A wanted mean nearest-neighbour distance for PtW3 (Pm-3n) by adjusting the share of W replaced by Ta

Sought: the share of W replaced by Ta that brings the mean nearest-neighbour distance of PtW3 (Pm-3n) to 2.663 Å, within 0.004 Å. Each run uses r2SCAN in VASP 6.6.1. The available settings are 0, 16.7, 66.7, 83.3 and 100 %. No other setting can be run.

At 83.3 %, the first calculation gives 2.634 Å. Too low, but the direction is not yet clear from a single run. A second run at 66.7 % gives 2.619 Å. Since the last step went the wrong way, the next run is at 100 %, on the opposite side. It gives 2.661 Å. That result is within the tolerance, and the search stops after three runs.

The table below lists every run described above, in the order in which they were made.

| share replaced (%) | mean nearest-neighbour distance (Å) |
|---|---|
| 83.3 | 2.634 |
| 66.7 | 2.619 |
| 100 | 2.661 |